The aim of this search is to find which of 11 crystals that contain phosphorus has an effective electron mass of 0.50 mₑ, within 0.02 mₑ. The effective electron mass is calculated with LDA in Quantum ESPRESSO for one candidate at a time.

The following table collects the minimum direct gap of every candidate, taken from earlier calculations.

| candidate | structure | minimum direct gap (eV) |
|---|---|---|
| Ga4Sb2AsP | I-4 | 0.501 |
| B2PN | P-4m2 | 0.354 |
| K5AuAsP | P6_3mc | 0.619 |
| GaPO4 | P3_121 | 4.806 |
| Ga2In3As2P3 | Imm2 | 0.347 |
| CaCd2P2 | P-3m1 | 0.877 |
| CsBa2PI2 | P-6m2 | 1.200 |
| Ga4Sb2PN | I-4 | 0.351 |
| B2AsP | P-4m2 | 0.761 |
| Al2AsP | R3m | 2.119 |
| OsP2 | Pnnm | 1.123 |

Earlier results for crystals that contain phosphorus indicate that a larger minimum direct gap mostly goes together with a larger effective electron mass. The choice of candidates was based on this.

The search begins with B2AsP, for which the calculation gives 0.33 mₑ. With the result too low, Al2AsP is chosen next for its larger minimum direct gap of 2.119 eV. It gives 0.31 mₑ. For Al2AsP, the value moved away from the target rather than towards it. The minimum direct gap therefore does not determine the outcome on its own, and the search goes on. With the result too low, GaPO4 is chosen next for its larger minimum direct gap of 4.806 eV. It gives 0.49 mₑ. With this result the search is complete: this crystal is the one that was looked for, and it took three runs to find it.